Task: among 10 crystals of four elements, find one with a mean nearest-neighbour distance of 1.687 Å, within 0.030 Å. I compute one candidate at a time, using PBEsol in Quantum ESPRESSO. Each candidate with its known mean atomic mass:

| candidate | structure | mean atomic mass (u) |
|---|---|---|
| CsPbI2Br | Pmmm | 135 |
| CuAgIrRu | P3m1 | 116 |
| TaNbAsP | Pmm2 | 95 |
| ZnSiAsP | P3m1 | 50 |
| AuHgTeI | Pmma | 163 |
| Ti2Mo2CN | Imm2 | 52 |
| Ge6Te2Se3S | Cm | 80 |
| Ga3In3Sb2N4 | Cm | 71 |
| Al3As2PO12 | C2 | 25 |
| ZnCdHgTe3 | Imm2 | 127 |

Previous results for crystals of four elements link mean atomic mass and mean nearest-neighbour distance. Those with a higher mean atomic mass mostly have a larger mean nearest-neighbour distance, and I choose on that basis.

I begin with TaNbAsP and get a mean nearest-neighbour distance of 2.538 Å. That is above the target. Next is ZnSiAsP, with a lower mean atomic mass of 50 u. Result: 2.282 Å. Too high. Moving to a lower mean atomic mass, the next choice is Al3As2PO12 (25 u), which yields 1.666 Å. This crystal meets the target. Done after three runs.